At what pressure does GaIn2BN4 (Cm) have a density of 6.241 g/cm³, to within 0.010 g/cm³? I find out with calculations in VASP, using PBE. The available settings are limited to 0, 2, 4 and 6 GPa. No other settings can be run.

The run at 0 GPa comes first and gives 6.151 g/cm³. The value so far is too low. Since pressure raises the density, I move to 4 GPa, which gives 6.330 g/cm³. A straight line through the last two runs reaches the target at about 2.0 GPa. The nearest setting available is 2 GPa, which gives 6.243 g/cm³. The result falls inside the tolerance, and I stop the search at this point.